The volume per atom of In2TeC (R3m) depends on the biaxial strain in the (0001) plane. We look for the biaxial strain in the (0001) plane at which it equals 25.504 Å³, within 0.070 Å³. All runs use PET-MAD-S 1.6 in UPET. The calculations are limited to the settings -2, -1, 0, +1 and +2 %.

Start with a run at 0 %. This gives 24.829 Å³. Physics helps here: stretching a crystal usually gives it more volume. The current value is too low. So we move to +2 %. Its result is 25.506 Å³. The result agrees with the target 25.504 Å³ within the tolerance. We stop after two runs. The exact target of 25.504 Å³ would correspond, by interpolation, to about +1.99 %.